Tuning the ionisation energy of ZrHfSe4 (single layer) by share of Se replaced by S

The aim here is an ionisation energy of 5.83 eV for ZrHfSe4 (single layer), accurate to 0.05 eV, and the setting to vary is the share of Se replaced by S. All runs use PBE in GPAW 26.7.0 with local orbitals. The geometry of each crystal comes from an earlier relaxation with PBEsol. It is worth stating the constraint explicitly: the only settings available for runs are 0, 37.5, 62.5, 75 and 100 %.

A first run at 75 % yields 6.00 eV.

The value is above the target. With a single point the direction is not yet known, so a second run follows at 62.5 %. It gives 5.84 eV.

With this the target of 5.83 eV is reached within the tolerance, and the search ends after two runs.